Choice of a crystal with a prescribed maximum zone-centre phonon frequency without LO shift from crystals that contain germanium

I searched 12 crystals that contain germanium for a maximum zone-centre phonon frequency without LO shift of 211.5 cm⁻¹ within 20.0 cm⁻¹. The maximum zone-centre phonon frequency without LO shift of each candidate was computed individually with PBEsol in the unnamed code.

For each candidate, the volume per atom was already available from earlier calculations. These values are as follows.

| candidate | volume per atom (Å³) |
|---|---|
| SrAuGe3 (I4mm) | 21.2 |
| TiNbGe (P3m1) | 17.0 |
| MgAg2GeSe4 (I-4) | 25.2 |
| PdGe (Pnma) | 15.8 |
| TiNbGe2 (Amm2) | 16.2 |
| Al2SiGeO7 (Cm) | 10.5 |
| Cu2GeS3 (Imm2) | 18.0 |
| Ru2SiGe (Heusler) | 12.9 |
| Si7Ge (Cm) | 20.3 |
| ThGeO4 (I4_1/amd) | 14.3 |
| Ge3TeSe2 (C2/c) | 22.9 |
| GeSnPb2 (P3m1) | 32.5 |

Earlier results show a tendency among crystals that contain germanium: a larger volume per atom mostly goes with a lower maximum zone-centre phonon frequency without LO shift. This served as a guide for the choice.

A first calculation for ThGeO4 gave 803.5 cm⁻¹. With the result too high, a larger volume per atom was called for, and MgAg2GeSe4 (25.2 Å³) came next, giving 274.4 cm⁻¹. The value was too high. GeSnPb2 has a larger volume per atom (32.5 Å³) and gave 201.9 cm⁻¹. Its value matches the target of 211.5 cm⁻¹ within the tolerance, so this is the crystal I was looking for.